We determine, with r2SCAN+rVV10 calculations in VASP 6.6.1, the pressure that brings the band gap of NaF (rock salt) to 7.791 eV within 0.030 eV. Calculations are available only at 0, 1.5, 3, 4.5 and 6 GPa.

At 0 GPa, the first run yields 7.407 eV. Settings on only one side remain after the first run, at an extreme setting, returned a value that is too low. Running 3 GPa next gives 7.680 eV. A linear estimate from the last two runs places the target near 4.2 GPa. The closest setting that can be run is 4.5 GPa, and it gives 7.809 eV. The target value 7.791 eV is reached within the tolerance, which ends the search.

The complete sequence of runs described above is given in the following table.

| pressure (GPa) | band gap (eV) |
|---|---|
| 0 | 7.407 |
| 3 | 7.680 |
| 4.5 | 7.809 |